We screen 10 crystals of space group P-3m1 for a density of 10.5 g/cm³, with a tolerance of 0.2 g/cm³. Each calculation uses PET-OMat-S in UPET 0.3.1 and treats a single candidate.

The table below lists the known mean atomic mass of each candidate.

| candidate | mean atomic mass (u) |
|---|---|
| Ba2ZrHfTe6 | 131.00 |
| Li2HfN2 | 44.08 |
| MnZnSe2 | 69.56 |
| Ta5AlC6 | 83.65 |
| Cd3SeS2 | 80.05 |
| Ti3Al2Mo3C4 | 44.45 |
| MnZnS2 | 46.11 |
| PdPtTe2 | 139.18 |
| Zr4In2CN | 77.57 |
| Hf2P2S | 90.20 |

Among crystals of space group P-3m1, those with a higher mean atomic mass mostly have a higher density, according to earlier results. The search uses this trend.

Ba2ZrHfTe6 is calculated first. The result is 6.2 g/cm³. This falls short of the target. The next candidate has a higher mean atomic mass. We choose PdPtTe2, with 139.18 u, which yields 10.4 g/cm³. This lies within the tolerance, so this crystal is the one looked for.